The search concerns ScAlGa2O6 (R3): which biaxial strain in the (0001) plane gives a maximum zone-centre phonon frequency without LO shift of 694 cm⁻¹, within 2 cm⁻¹? It is carried out with PBEsol in VASP. Calculations are possible at -2.25, -1.5, -0.75 and 0 % and at no other setting.

A first run at 0 % gives 673 cm⁻¹.
The result from the first run, made at one end of the settings, is too low. The search is thus confined to one side, and −0.75 % follows. The value obtained is 683 cm⁻¹.
A straight line through the two latest results meets the target at about −1.57 %. The setting −1.5 % is taken as nearest and gives 693 cm⁻¹.
This is close enough to the target. The search was completed in three runs.